**A hunt through films that contain tellurium for a given electron affinity**

Which of 13 films that contain tellurium has an electron affinity of 3.753 eV, within 0.030 eV? We calculate the electron affinity of one candidate at a time with PBEsol in Quantum ESPRESSO.

Each candidate's band gap comes from earlier calculations and appears in the table below.

<table>
<tr><th>candidate</th><th>crystal structure</th><th>film</th><th>band gap (eV)</th></tr>
<tr><td>YTeF(100)</td><td>P4/nmm</td><td>12.2 Å</td><td>0.8</td></tr>
<tr><td>GePb4Te4Se(11-20)</td><td>R3m</td><td>6.6 Å</td><td>0.5</td></tr>
<tr><td>CdPbTe2(11-20)</td><td>R-3m</td><td>8.8 Å</td><td>0.5</td></tr>
<tr><td>ZnHg2Te2S(010)</td><td>Imm2</td><td>6.6 Å</td><td>0.5</td></tr>
<tr><td>PdPtTe4(001)</td><td>P2_1/c</td><td>6.6 Å</td><td>0.2</td></tr>
<tr><td>Pb4Te2SeS(010)</td><td>C2/m</td><td>4.4 Å</td><td>1.3</td></tr>
<tr><td>Hg2TeSe(110)</td><td>–</td><td>9 Å, Te at the surface</td><td>0.4</td></tr>
<tr><td>ZnTe(10-10)</td><td>P6_3mc</td><td>7.4 Å</td><td>1.4</td></tr>
<tr><td>CdHgTeSe(11-20)</td><td>P3m1</td><td>8.9 Å</td><td>1.0</td></tr>
<tr><td>CdHg4Te5(11-20)</td><td>R3m</td><td>4.6 Å</td><td>1.4</td></tr>
<tr><td>CdHg2Te3(11-20)</td><td>P3m1</td><td>4.6 Å</td><td>1.5</td></tr>
<tr><td>Ge2TeSe(11-20)</td><td>R3m</td><td>8.1 Å</td><td>0.6</td></tr>
<tr><td>Pb5Te2Se2S(11-20)</td><td>R3m</td><td>6.6 Å</td><td>0.5</td></tr>
</table>

The search draws on a trend in earlier results for films that contain tellurium. Those with a larger band gap mostly show a smaller electron affinity.

For Ge2TeSe(11-20), the first candidate, the calculation returns 4.157 eV. To bring the value down, we try CdHgTeSe(11-20), with a band gap of 1.0 eV, which is larger. It returns 4.444 eV. CdHgTeSe(11-20) goes the wrong way, which shows that the band gap alone does not decide the outcome. We carry on. Since the value lies above the target, we choose ZnTe(10-10) for its larger band gap, 1.4 eV. Its result is 3.748 eV. That matches the target of 3.753 eV, and the search ends after three runs.